**Search among films with (010) faces that contain phosphorus for a target ionisation energy**

Goal: find which of 13 films with (010) faces that contain phosphorus has an ionisation energy of 5.549 eV, within 0.030 eV. Candidates are calculated one at a time with PBE in the unnamed code.

Earlier calculations have already provided the mean nearest-neighbour distance of every candidate:

```
candidate           crystal structure                     film  mean nearest-neighbour distance (Å)
Ga2In3As2P3(010)                   Cm                    6.2 Å                                 2.46
AlGaIn2P4(010)                     Cm                    4.0 Å                                 2.37
Al2Ga2InAs2P3(010)                 Cm                    4.0 Å                                 2.36
Al6As5P(010)                       Cm                    6.0 Å                                 2.43
AlGa2AsP2(010)                      –  12 Å, As at the surface                                 2.37
Al6SbAs3P2(010)                    Cm                   18.2 Å                                 2.42
In4As2PN(010)                      Cm                    8.3 Å                                 2.38
Ga3As2P(010)                     Imm2                   12.0 Å                                 2.41
AlTlAsP(010)                       Pm                   18.7 Å                                 2.47
Al2Ga2AsP3(010)                    Cm                    7.9 Å                                 2.37
Ta2AsP(010)                      Imm2                    3.4 Å                                 2.46
Ga4SbAs2P(010)                     Cm                    8.2 Å                                 2.45
GaInAsP(010)                       Cm                    6.2 Å                                 2.46
```

In earlier results for films with (010) faces that contain phosphorus, the ionisation energy is mostly lower where the mean nearest-neighbour distance is larger. This is used to pick candidates.

AlGa2AsP2(010) comes first and gives 5.262 eV. The result is below the target, so the next candidate has a smaller mean nearest-neighbour distance. Al2Ga2InAs2P3(010), at 2.36 Å, gives 5.567 eV. The target of 5.549 eV is met, and the search ends with this crystal.